We look for the biaxial strain in the (100) plane that brings the in-plane stress of TiTaO4 (Cmmm) to −2.154 GPa. A deviation of 0.400 GPa is allowed. The method is SevenNet-0, in SevenNet 0.13.0. Runs are possible only at -1, -0.5, +0.5 and +1 %.

Start at −1 %. The result is −4.527 GPa. The value so far is too low. We know that more stretching needs more tensile stress. So the next setting is −0.5 %. It gives −2.191 GPa. That is close enough. The search took two runs.